We are looking for a crystal with an ionisation energy of 6.956 eV, give or take 0.100 eV, among 8 films that contain silicon. Each candidate is calculated in turn with PBE, using Quantum ESPRESSO 7.5. The geometries used here come from an earlier relaxation with PBEsol.

Values of band gap already calculated for the candidates:

```
candidate	crystal structure	film	band gap (eV)
ZrSiO4(001)	–	8 Å, O at the surface	4.173
SiGe(100)	Pmma	5.9 Å, H-capped	1.559
Si3F(111)	–	9 Å, H-capped, F at the surface	0.881
SiC(110)	zinc blende	15.4 Å, H-capped	1.682
Si3GeSn2(100)	I-4m2	8.3 Å, H-capped	0.885
HfSiC2(11-20)	R3m	11.5 Å	0.525
Si3Sn(11-20)	P3m1	8.0 Å, H-capped	1.560
SiO2(001)	rutile	4.0 Å	1.993
```

Earlier results for films that contain silicon show that those with a larger band gap mostly have a higher ionisation energy, which guides the choice here.

First up is SiGe(100), which gives 4.728 eV.

That is too low, so a crystal with a larger band gap is next: ZrSiO4(001), whose band gap is 4.173 eV. It gives 7.383 eV.

As the result is above the target, the next candidate should have a smaller band gap. SiO2(001), at 1.993 eV, comes out at 6.898 eV.

That matches the target of 6.956 eV. Search closed after three runs.